The aim of this series is to determine at which shear strain between [100] and [010] the mean nearest-neighbour distance of WMoSi2Ge2 (Cmmm) reaches 2.6345 Å, within 0.0005 Å. Calculations with PBE in Quantum ESPRESSO 7.5 are used to answer this. It should be noted that results can be obtained only at 0, +0.75, +1.5 and +2.25 %.

The initial run was made at 0 % and produced 2.6444 Å. The first run used the setting at one end of the range, and its value came out too high. That leaves only the settings on one side, so +0.75 % is tried next. It gives 2.6429 Å. The direction of the last step was correct, but its size was not sufficient. Proceeding further to +1.5 % gave 2.6390 Å. A linear estimate from the last two results places the target at about +2.37 %. The run was made at +2.25 %, the closest setting available, and yielded 2.6347 Å. This lies within the tolerance of the target, and the search is concluded after four runs.